Using VASP 6.6.1 with r2SCAN, we calculate the effective hole mass of 11 crystals that contain ruthenium one at a time until one comes within 0.080 mₑ of 0.467 mₑ.

For reference, the following table lists the band gap of each candidate, taken from earlier calculations.

```
candidate     structure  band gap (eV)
LaAl2RuO6           R32          1.079
ZrAl2Ru           F-43m          0.450
TiRuTe     half-Heusler          1.025
ZrRuTe     half-Heusler          1.368
TiAl2Ru           F-43m          0.620
TaRuBi     half-Heusler          0.822
Ca2LuRuO6          C2/m          0.839
Ca2LaRuO6          C2/m          0.960
NbRuBi     half-Heusler          0.646
TaRuAs     half-Heusler          0.862
Ba2RuBiO6         Fm-3m          0.653
```

Looking at earlier results for crystals that contain ruthenium, a larger band gap usually comes with a larger effective hole mass. The search makes use of this.

First up is TiRuTe, which gives 0.563 mₑ. Too high, so a smaller band gap is called for. The next choice is Ca2LaRuO6, at 0.960 eV, and it yields 3.200 mₑ. This moves away from the target despite the rule of thumb, a reminder that the band gap is only a rough guide. We continue with Ca2LaRuO6 set aside. With the result above the target, we try ZrAl2Ru, whose band gap of 0.450 eV is smaller. Its result is 0.451 mₑ. This crystal fits the target of 0.467 mₑ, which ends the search.